We calculate the band gap of 12 crystals that contain germanium one after the other with HSEsol in the unnamed plane-wave code, until a value lies within 0.3 eV of 6.5 eV. All calculations used structures relaxed beforehand with PBEsol. Already available is the mean atomic mass of every candidate, as shown below.

| candidate | structure | mean atomic mass (u) |
|---|---|---|
| Au2Ge | cubic Laves | 155.52 |
| Sc2SiGeO7 | Cm | 27.51 |
| Si3Ge5Sn2 | R3m | 68.48 |
| ZrTiGe2O6 | Pmm2 | 38.03 |
| Ru2SiGe | P2_1 | 75.71 |
| MgGeN2 | P3m1 | 31.24 |
| Si2GeO6 | C222 | 24.98 |
| Co2SiGe | P2_1 | 54.65 |
| Si3Ge3N8 | C2 | 29.59 |
| Ge4Te2SeS | P2/m | 82.09 |
| GeSnO4 | P2_1/m | 42.56 |
| Zr3Ge3N8 | Imm2 | 43.12 |

Earlier results show a trend for crystals that contain germanium. Those whose mean atomic mass is higher mostly have a smaller band gap, and this guides the selection.

We start with GeSnO4: 3.0 eV. Since the value is below the target, the next candidate has a lower mean atomic mass: Si2GeO6 at 24.98 u, giving 6.5 eV. Si2GeO6 meets the target with 6.5 eV, after two runs.